# Search among single layers for a given ionisation energy

Which of 16 single layers has an ionisation energy of 5.0 eV, within 0.1 eV? The ionisation energy is calculated with PBEsol in VASP, one candidate at a time. For reference, the band gap of each candidate, known from previous calculations, is tabulated here.

```json
[
  {"candidate": "AlB3P4", "band gap (eV)": 1.4},
  {"candidate": "WMo2Te2S4", "band gap (eV)": 1.5},
  {"candidate": "Na2ReBr6", "band gap (eV)": 1.0},
  {"candidate": "BiSb3Te4SeS", "band gap (eV)": 0.6},
  {"candidate": "In2Te5", "band gap (eV)": 1.1},
  {"candidate": "CaZnBr4", "band gap (eV)": 3.4},
  {"candidate": "Al3P2N", "band gap (eV)": 1.9},
  {"candidate": "In2SbAsTe3Se3", "band gap (eV)": 0.4},
  {"candidate": "HgCl2", "band gap (eV)": 2.5},
  {"candidate": "MnCdBr3Cl", "band gap (eV)": 1.7},
  {"candidate": "MgHgCl4", "band gap (eV)": 2.8},
  {"candidate": "HfSnO4", "band gap (eV)": 2.8},
  {"candidate": "LaClO", "band gap (eV)": 4.2},
  {"candidate": "In3Se2S", "band gap (eV)": 1.7},
  {"candidate": "CaZnCl4", "band gap (eV)": 4.2},
  {"candidate": "HfSn3Se3S5", "band gap (eV)": 0.4}
]
```

Among single layers, earlier results indicate that a larger band gap mostly goes with a higher ionisation energy. The choice of candidates was guided by this. Starting with WMo2Te2S4, an ionisation energy of 5.2 eV is obtained. To bring the value down, In2Te5 is calculated (band gap 1.1 eV, smaller): 5.0 eV. With this result the search ends, since this crystal is the one being looked for.